This section searches 12 crystals that contain indium for a bulk modulus of 145 GPa ± 6 GPa. Calculations use PET-OMat-S+D3(BJ) in UPET 0.3.1, one candidate at a time.

Table: volume per atom per candidate, from earlier calculations.

| candidate | volume per atom (Å³) |
|---|---|
| AlIn3N4 (P-43m) | 14.23 |
| YAlInN3 (P2_1) | 14.23 |
| In7Sb3As4 (R3m) | 31.30 |
| SrAlInS4 (Ama2) | 24.07 |
| GaIn2Sb3 (P3m1) | 32.98 |
| AlInSbP (Cm) | 26.93 |
| InBiSe3 (C2/m) | 26.58 |
| Sc2AlIn2N5 (R3m) | 11.22 |
| ScInN2 (C2/m) | 11.97 |
| Ga2In2Sb3As (Cm) | 30.19 |
| AlIn4Sb2P3 (Cm) | 27.63 |
| InHO2 (Pa-3) | 9.63 |

Trend used for selection, valid for crystals that contain indium: a larger volume per atom usually goes with a lower bulk modulus, according to earlier results.

The first candidate is In7Sb3As4. Its bulk modulus is 47 GPa.

The value is too low. AlIn3N4, whose volume per atom is smaller at 14.23 Å³, is calculated next and gives 142 GPa.

The crystal sought has been found, after two runs.